To find the shear strain between [001] and [110] at which the band gap of Cd4Te3Se (P-43m) comes to 0.403 eV, give or take 0.009 eV, I did a series of LDA runs in PySCF. Structure relaxation was done earlier with PBEsol, and I kept those structures here. The only settings available for runs are 0, +1.8, +3.6 and +5.4 %.

The first run, at 0 %, gives 0.431 eV. The next run uses +3.6 % and gives 0.347 eV. I chose it because the first run, made at the extreme setting, gave a result that was too high, so only settings on one side were left. From a linear estimate over the last two runs, the target should be near +1.2 %. The nearest setting I can use is +1.8 %: 0.387 eV. Between 0 % and +1.8 % there is no further setting to try, and neither result is close enough to 0.403 eV. The nearer of the two is +1.8 %, at 0.387 eV. If the result changed linearly between them, the target would be reached near +1.1 %.